Among 11 crystals that contain sodium, we look for one with a formation energy of -0.912 eV/atom, within 0.090 eV/atom. Each candidate is calculated in turn, using PBE in SIESTA. The following table collects the volume per atom of the candidates, as found in earlier calculations.

| candidate | volume per atom (Å³) |
|---|---|
| NaCrF3 (Cmcm) | 12.706 |
| Na2CuBiF6 (P4/mmm) | 18.378 |
| NaBiSO (I4_1md) | 19.941 |
| NaLiO (P4/nmm) | 10.589 |
| Rb3NaO12 (I-42m) | 18.316 |
| Na2MoSnO6 (R-3) | 12.251 |
| Na4RuO4 (I4/m) | 13.832 |
| CsNaCd8Sb6 (Pmmm) | 31.845 |
| CsNaCd8P6 (Pmmm) | 25.779 |
| NaMgVO4 (Cmcm) | 12.384 |
| NaInO (P4/mmm) | 17.715 |

Among crystals that contain sodium, a larger volume per atom has mostly gone together with a higher formation energy in earlier results, and we use this to choose.

1. We calculate CsNaCd8P6 first and obtain -0.158 eV/atom.
2. The result lies above the target. We therefore move to NaBiSO, with a smaller volume per atom of 19.941 Å³, and obtain -0.954 eV/atom.

The search is therefore over: this crystal meets the requirement.